Selecting from films that contain iridium by density of states near the Fermi level

Which of the 10 films that contain iridium reaches a density of states near the Fermi level of 1.46 states/eV per atom, within 0.04 states/eV per atom? To answer this, PBEsol calculations in VASP are run for one candidate at a time.

The table below lists the mean nearest-neighbour distance for each candidate, taken from earlier calculations.

```
candidate        crystal structure                     film  mean nearest-neighbour distance (Å)
Pd2Ir3(111)                      –  11 Å, Pd at the surface                                2.685
Mn3Al3Ir2(0001)                  –   8 Å, Al at the surface                                2.458
CoIr(001)                     C2/m                   17.3 Å                                2.503
CoIrSi4(11-20)                R-3m                    7.7 Å                                2.299
ZrIr2MoSi2(010)             Pmc2_1                   21.7 Å                                2.468
PtIr(11-20)                   R-3m                    5.5 Å                                2.568
Ir3SiGe2(001)                    –   9 Å, Si at the surface                                2.414
PtIr4(110)                    I4/m                   12.9 Å                                2.641
AgIrGe2(100)                Pmn2_1                    5.5 Å                                2.449
PdIrSi2(010)                Pmn2_1                   10.8 Å                                2.397
```

Guiding the choice is a trend seen in earlier results for films that contain iridium, where a larger mean nearest-neighbour distance mostly goes with a higher density of states near the Fermi level. Starting with Mn3Al3Ir2(0001), the calculation gives 0.92 states/eV per atom. Since the result is below the target, the next candidate has a larger mean nearest-neighbour distance. The choice is PtIr(11-20) (2.568 Å), which gives 1.77 states/eV per atom. The last two results, joined by a straight line, point to a mean nearest-neighbour distance near 2.528 Å. Next is CoIr(001), whose mean nearest-neighbour distance of 2.503 Å is closest, and it gives 1.45 states/eV per atom. That value lies close enough to 1.46 states/eV per atom, and this crystal ends the search after three runs.